### Selecting a crystal from crystals that contain lithium by its formation energy

Which of 9 crystals that contain lithium has a formation energy of −1.71 eV/atom, within 0.06 eV/atom? The formation energy is calculated for one candidate at a time with N12 in VASP. Previous calculations have determined the mean nearest-neighbour distance of each candidate. These values are collected in the table below.

| candidate | mean nearest-neighbour distance (Å) |
|---|---|
| Ba2LiRuO6 (Fm-3m) | 2.09 |
| LiGa2AgSe4 (I-4) | 2.46 |
| Li2O (rutile) | 1.88 |
| LiAlCd2Se4 (I-42m) | 2.47 |
| LiIn3P2Te2 (P-4m2) | 2.61 |
| Ca2LiRuO6 (I4/m) | 1.98 |
| LiCu2SbS4 (I-42m) | 2.31 |
| Sr2LiRuO6 (I4/m) | 2.03 |
| LiGaSe2 (I-42d) | 2.44 |

Previous results for crystals that contain lithium point to a common trend, in which candidates with a larger mean nearest-neighbour distance mostly have a higher formation energy. This trend is used to pick the next candidate.

The first candidate is LiCu2SbS4, with a calculated formation energy of −0.40 eV/atom. The last result exceeds the target, so Li2O is calculated next, with a smaller mean nearest-neighbour distance of 1.88 Å. It gives −1.69 eV/atom. With this result inside the tolerance, the crystal is identified, and the workflow stops after two runs.